Among 11 crystals that contain boron, we search for one with an elastic constant C11 of 321.4 GPa, within 20.0 GPa, calculating each candidate in turn with PET-OMat-S in UPET.

The following table collects the mean nearest-neighbour distance of each candidate, as known from earlier calculations.

| candidate | structure | mean nearest-neighbour distance (Å) |
|---|---|---|
| Al2GaTlBAs5 | R3m | 2.40 |
| GaB4PN4 | R3m | 1.63 |
| NiB | CsCl type | 2.18 |
| InAg2BSe4 | I-4 | 2.31 |
| Zr6Sn2B | P-62m | 2.79 |
| CrFeB4 | P-6m2 | 1.88 |
| InB2AsP2 | P3m1 | 2.11 |
| RuBC | P6_3mc | 1.82 |
| Na4BN2Cl | P4/mmm | 2.09 |
| ZrTi3B8 | P6/mmm | 1.97 |
| YPd4B | P6/mmm | 2.43 |

Earlier data on crystals that contain boron suggest that the mean nearest-neighbour distance and the elastic constant C11 move apart: a larger mean nearest-neighbour distance mostly comes with a lower elastic constant C11. The choice of candidates follows this.

We begin with InAg2BSe4, which gives 73.4 GPa. The result falls short. The next candidate, CrFeB4, has a smaller mean nearest-neighbour distance of 1.88 Å and yields 428.8 GPa. On a straight line, the target sits at a mean nearest-neighbour distance around 2.01 Å. We pick ZrTi3B8, whose mean nearest-neighbour distance of 1.97 Å comes closest, and obtain 597.5 GPa. The result for ZrTi3B8 moves away from the target, against the rule of thumb, so the mean nearest-neighbour distance is not all that counts. The search continues. To bring the value down, we try NiB, with a mean nearest-neighbour distance of 2.18 Å, which is larger. It returns 316.3 GPa. The result meets the target of 321.4 GPa, so this crystal is the answer.